This section identifies which of 13 crystals that contain oxygen has a minimum direct gap of 2.009 eV, within 0.200 eV. We calculated candidates one by one with HSE06@PBE in GPAW. Before these calculations, the structures were relaxed with PBEsol. The table gives the mean atomic mass, known beforehand for all candidates.

```
candidate          structure  mean atomic mass (u)
LaAl2BiO6           P4_2/mcm                  49.8
Y2TaNbO8                  C2                  48.3
SiO2                      C2                  20.0
CaCd5O6                P-62m                  58.2
W2MoO9                 P-3m1                  50.6
BaCaSb4O12             P-31m                  47.6
InGaZnO4                Imma                  44.8
LiTaO3                   R-3                  47.2
Bi4INO4                 C2/m                 104.1
SrC2N2O2                C2/c                  24.5
Ca2TeO5                 C2/c                  36.0
NbAlPb2O6             P4/mmm                  63.0
ZrSnO3      cubic perovskite                  51.6
```

For crystals that contain oxygen, earlier results show that the minimum direct gap is mostly smaller where the mean atomic mass is higher. The search made use of this.

InGaZnO4 was calculated first. It gives 3.254 eV. The result exceeds the target. CaCd5O6, with its higher mean atomic mass of 58.2 u, gives 1.903 eV. This crystal meets the target of 2.009 eV, and the search ends.